We seek the pressure at which HfSn3O8 (P-4m2) has a density of 8.20 g/cm³. A deviation of 0.04 g/cm³ is accepted. The density is calculated with PET-OMat-S, using UPET 0.3.1. Only the settings 0, 4, 8 and 16 GPa can be computed. Values between them are not available.

The first run, at 16 GPa, gives 8.51 g/cm³.

The current value is too high. We recall that pressure raises the density. This points to 4 GPa as the next setting, and the calculation gives 7.99 g/cm³.

A straight line through the last two runs reaches the target at about 8.8 GPa. The nearest available setting is 8 GPa. It gives 8.18 g/cm³.

This lies within the tolerance of the target, so the search ends.